Selecting among crystals that contain oxygen by mean nearest-neighbour distance

This section identifies which of 11 crystals that contain oxygen reaches a mean nearest-neighbour distance of 1.97 Å to within 0.01 Å. Each candidate is calculated in turn with SevenNet-l3i5+D3(BJ) in SevenNet.

The table below gives the known mean atomic mass for every candidate.

| candidate | mean atomic mass (u) |
|---|---|
| AlInO3 (C2/m) | 38.0 |
| NaLaSn2O6 (P4/mmm) | 49.5 |
| Ba2TiSnO6 (P4/mmm) | 53.7 |
| BaNaCeSbO6 (F-43m) | 51.8 |
| Y2NbBiO7 (Imma) | 53.8 |
| LaScTaNbO8 (I-4) | 48.8 |
| ZrTiZn2O6 (R3) | 36.6 |
| PbTiO3 (cubic perovskite) | 60.6 |
| HO (P4_12_12) | 8.5 |
| Al3InO6 (R-3) | 29.2 |
| Sr2ScBiO6 (P4/mmm) | 52.5 |

Among crystals that contain oxygen, a higher mean atomic mass mostly goes with a larger mean nearest-neighbour distance, according to earlier results. The search uses this trend.

For NaLaSn2O6, the first candidate, the mean nearest-neighbour distance comes out as 2.18 Å. The value is too high. We therefore turn to ZrTiZn2O6, whose mean atomic mass is lower at 36.6 u, and obtain 1.97 Å. With a result matching 1.97 Å, this crystal is the one sought, identified after two runs.